Using SevenNet-0+D3(BJ) in SevenNet, we look for the biaxial strain in the (0001) plane at which the strain normal to the plane of Na2TaNbO6 (R3) comes to 2.1 %, with a tolerance of 0.3 %. Only the settings -3, -1.5, +1.5 and +3 % are open to us for calculations.

We begin with a run at +1.5 %, which gives -1.1 %. The current value is too low, and a crystal that is stretched in a plane usually gets thinner across it. The next setting is therefore -1.5 %. It returns 1.3 %. From a linear estimate based on the last two runs, we expect the target near -2.5 %. We run at -3 %, the closest available setting, and obtain 2.8 %. Settings -3 % and -1.5 % sit next to each other, and their results enclose 2.1 %. Neither one is close enough, so the search ends without a match. The nearest result comes from -3 % (2.8 %). Interpolating linearly between them gives about -2.3 %.